# Finding the number of layers that gives ZrSeS (P3m1) a chosen minimum direct gap

This part searches for a value of the number of layers that brings the minimum direct gap of ZrSeS (P3m1) to 1.49 eV. Results within 0.01 eV count as a match. The method is r2SCAN+D3(BJ), and the program is GPAW. The set of possible settings is 1, 2, 3 and 5 layers, and no others can be run.

The first run, at 2 layers, gives 1.54 eV. The first result is too high. It is not yet clear which way to go. To find out, a run at 1 layer follows. It gives 1.59 eV. The value moved away from the target. I therefore switched to the other side, to 3 layers. The result is 1.49 eV. This is within the tolerance. The search is complete.